We search 12 crystals with the wurtzite structure for a minimum direct gap of 6.391 eV, within 0.200 eV. Each candidate is calculated in turn with GLLB-SC in GPAW 26.7.0. All structures had first been relaxed using PBEsol.

The candidates and their known mean atomic mass are listed here.

```
candidate  mean atomic mass (u)
AgI                      117.39
BeS                       20.54
AlN                       20.49
BeTe                      68.31
LiI                       66.92
GaP                       50.35
AgCl                      71.66
ZnSe                      72.18
SiC                       20.05
SiGe                      50.36
LiF                       12.97
MgS                       28.18
```

Earlier data on crystals with the wurtzite structure show a trend. A higher mean atomic mass mostly comes with a smaller minimum direct gap.

1. AgI is calculated first. The minimum direct gap is 2.543 eV.
2. Too low. Next is AgCl, whose mean atomic mass is lower at 71.66 u. The result is 2.959 eV.
3. This is too low. A crystal with a lower mean atomic mass is next: GaP, with 50.35 u. It gives 2.272 eV.
4. GaP did not follow the expected trend. Its result moved away from the target, so the mean atomic mass does not explain everything. The search continues. To bring the value up, a crystal with a lower mean atomic mass is chosen. This is LiF (12.97 u), which gives 13.579 eV.
5. A linear estimate from the last two results gives a mean atomic mass of about 36.73 u. The closest remaining candidate is MgS (28.18 u), which gives 6.305 eV.

This meets the target of 6.391 eV. The search ends here.